# Finding the pressure that sets the lattice parameter a of CsLuBr2Cl2 (R3m)

We look for the pressure at which CsLuBr2Cl2 (R3m) has a lattice parameter a of 4.9744 Å. A deviation of up to 0.0060 Å is accepted. Each run is a SevenNet-l3i5 calculation with SevenNet 0.13.0. The list of possible settings is fixed: 0, 0.5, 1, 1.5 and 2 GPa. Runs at other settings are not possible.

Run 1 is at 0 GPa and gives 5.0656 Å.
So far the result is too high. From physics, pressure usually shortens the lattice parameters. The next setting is chosen on the side this points to. 0.5 GPa gives 5.0307 Å.
From a linear estimate, the target lies at about 1.31 GPa. We pick 1.5 GPa, the nearest available setting, and get 4.9711 Å.
That is within the tolerance of the target. The search ends here.